This entry seeks, among 10 crystals of space group Cm, one with an effective hole mass of 0.47 mₑ, within 0.01 mₑ. The effective hole mass is calculated for one candidate at a time with r2SCAN+rVV10 in VASP 6.6.1. Structural relaxation preceded these calculations and was done with PBE.

Each candidate's band gap, taken from earlier calculations, is shown in the following table.

<table>
<tr><th>candidate</th><th>band gap (eV)</th></tr>
<tr><td>Ge5SnTe4Se2</td><td>0.5</td></tr>
<tr><td>ScAlInN3</td><td>2.1</td></tr>
<tr><td>ScInSe3</td><td>0.9</td></tr>
<tr><td>Al3GaB2As6</td><td>0.6</td></tr>
<tr><td>Al3GaB2As5P</td><td>0.5</td></tr>
<tr><td>Al3GaB2As4P2</td><td>0.5</td></tr>
<tr><td>Cd2TeS</td><td>0.8</td></tr>
<tr><td>Al6Sb3As2P</td><td>0.8</td></tr>
<tr><td>AlGaInN3</td><td>1.5</td></tr>
<tr><td>Al6Sb3AsP2</td><td>0.8</td></tr>
</table>

Among crystals of space group Cm, a larger band gap has mostly gone with a larger effective hole mass in earlier results, and the search uses this to choose. Starting with AlGaInN3 gives 0.54 mₑ. Since the result exceeds the target, ScInSe3 follows, its band gap being smaller at 0.9 eV. The result is 0.47 mₑ. The search ends here, since this crystal meets the target of 0.47 mₑ.